Which biaxial strain in the (010) plane gives ZnCd3Se4 (Cm) the wanted density

I looked for the biaxial strain in the (010) plane at which the density of ZnCd3Se4 (Cm) comes to 5.223 g/cm³, within 0.010 g/cm³, using SevenNet-0 in SevenNet. Settings other than -2, -1, 0, +1 and +2 % cannot be run.

At +2 %, the first run gives 5.167 g/cm³. The value so far is too low. Since stretching a crystal usually lowers its density, the next run was +1 %, which gave 5.217 g/cm³. That is close enough to 5.223 g/cm³, so no further runs are needed.